**Finding the right share of Zn replaced by Cd for a chosen volume per atom in ZnS (wurtzite)**

We want the share of Zn replaced by Cd at which ZnS (wurtzite) has a volume per atom of 19.275 Å³, to within 0.300 Å³, and we find it with PBEsol calculations in VASP 6.6.1. Only 0, 33.3, 66.7, 83.3 and 100 % are available as settings for the runs.

The first run, at 83.3 %, gives 23.785 Å³. That lies above the target. To see which way to go, a second run is made at 66.7 %, and it gives 22.776 Å³. A linear estimate from the last two runs points to about 9 %. The nearest setting we can use is 0 %, and it gives 19.248 Å³. With this result inside the tolerance, the search is complete after three runs.